Among 12 crystals that contain gallium, I looked for one with a minimum direct gap of 0.9 eV, within 0.2 eV, calculating one at a time with B3LYP in VASP. Relaxation of the structures was done earlier, with r2SCAN. For guidance I had the mean atomic mass of all candidates already, as in this table.

```
candidate,mean atomic mass (u)
Ga3As2P (Imm2),65.00
GaN (wurtzite),41.87
LuAl2GaO6 (R3),39.47
SrGaBO4 (Pnma),33.16
GaSnBO4 (Pnma),37.61
Al2Ga3InN6 (P-4m2),38.50
ScGaN2 (Cm),35.67
Ga5InN6 (P3m1),45.62
Ga6SbAsP4 (C222),61.58
AlGa4Sb5 (R3m),91.47
KGaF4 (I-4m2),30.80
GaPbBO4 (Pnma),50.25
```

For crystals that contain gallium, previous results suggest that the mean atomic mass and the minimum direct gap mostly move in opposite directions. Candidates with a higher mean atomic mass should therefore have a smaller minimum direct gap, and I chose on that basis.

1. Starting with GaN, I got a minimum direct gap of 3.6 eV.
2. That is too high, so the next candidate needed a higher mean atomic mass: Ga3As2P, with 65.00 u. It gave 2.0 eV.
3. Since the result was too high, I moved to a crystal with a higher mean atomic mass, AlGa4Sb5 (91.47 u), and got 0.8 eV.

This one fits, and the search ended after three runs.